# Crystals that contain niobium: screening for a given Young's modulus

The question is which of 9 crystals that contain niobium has a Young's modulus of 272.0 GPa, within 10.0 GPa. I calculated candidates one at a time using PET-MAD-S 1.6 in UPET. From earlier calculations I have the formation energy for every candidate:

| candidate | formation energy (eV/atom) |
|---|---|
| TaNb2CN2 (P3m1) | -1.077 |
| Ti2NbN3 (P-3m1) | -1.711 |
| Ta3NbAs4P4 (Cm) | -0.631 |
| TaNbMo3 (Cm) | -0.103 |
| ZrHf3NbC3N2 (Imm2) | -1.396 |
| Nb6AuIr (Pm-3) | -0.282 |
| Nb4Al3 (P6/mmm) | -0.363 |
| TaNb (CsCl type) | -0.006 |
| HfTa2Nb4N7 (Cm) | -1.282 |

The choice follows a trend seen earlier among crystals that contain niobium, where a higher formation energy mostly goes with a lower Young's modulus. First candidate: Nb6AuIr, with 105.3 GPa. That is too low, so next is a crystal with a lower formation energy: TaNb2CN2, with -1.077 eV/atom. It gives 449.4 GPa. The linear estimate from the last two points gives a formation energy of about -0.667 eV/atom. Of the remaining crystals, Ta3NbAs4P4 comes closest at -0.631 eV/atom, with 215.2 GPa. After three runs, the search ends without a match. Going by the results so far and the rule I used to pick candidates, the crystal I am after should have a formation energy between -1.077 eV/atom and -0.631 eV/atom, but none of the untried candidates falls in that range. The closest I got was Ta3NbAs4P4, at 215.2 GPa.